Picking a crystal with a given band gap from crystals of space group Amm2

Using PBE0@PBE in GPAW 26.7.0, we calculate the band gap of 11 crystals of space group Amm2 one by one until one comes within 0.2 eV of 2.7 eV. The crystal structures had been relaxed with PBE before these calculations. We already have the mean atomic mass for each candidate, so we list it here:

| candidate | mean atomic mass (u) |
|---|---|
| Zr3HfO8 | 48 |
| KNbO3 | 36 |
| RbLiTa2O6 | 55 |
| NaLaHf2Se6 | 99 |
| NaLiTa2O6 | 49 |
| SnPbO3 | 75 |
| MgHg3S4 | 94 |
| AlGa3AsP3 | 50 |
| BaSrZr2O6 | 50 |
| In4AsP3 | 78 |
| SrHf2SnO6 | 66 |

Earlier results for crystals of space group Amm2 show that those with a higher mean atomic mass mostly have a smaller band gap. We use that to pick the next candidate.

1. The first candidate is MgHg3S4, and its band gap comes out as 1.7 eV.
2. Too low, so the next candidate should have a lower mean atomic mass. We take In4AsP3 (78 u) and get 1.5 eV.
3. In4AsP3 does not follow the rule of thumb: its result moved away from the target. So the mean atomic mass is not everything, and we continue. Since that falls short, we go for a lower mean atomic mass. SrHf2SnO6, with a mean atomic mass of 66 u, gives 5.2 eV.
4. From the last two results, a straight line suggests a mean atomic mass of about 74 u. Among the remaining crystals, SnPbO3 with 75 u is closest. It gives 2.8 eV.

This is close enough to the target of 2.7 eV, so the search ends with this crystal after four runs.